**Which biaxial strain in the (0001) plane brings the mean nearest-neighbour distance of Ga2InSbAs2 (P3m1) to a set value?**

For Ga2InSbAs2 (P3m1), find the biaxial strain in the (0001) plane that gives a mean nearest-neighbour distance of 2.6221 Å, to within 0.0020 Å. You compute each setting with MACE-MPA-0 in MACE 0.3.16. You can run the calculation only at 0, +1.5, +3 and +4.5 %.

Run one uses 0 % and returns 2.5735 Å. The current value is too low. From physics we know that stretching a crystal usually moves its atoms apart, so +3 % is the sensible next choice. It yields 2.6086 Å. From a linear estimate, the target lies at about +4.2 %. You run the nearest setting, +4.5 %, which gives 2.6209 Å. That meets the target within the tolerance. The search ends here, after three runs.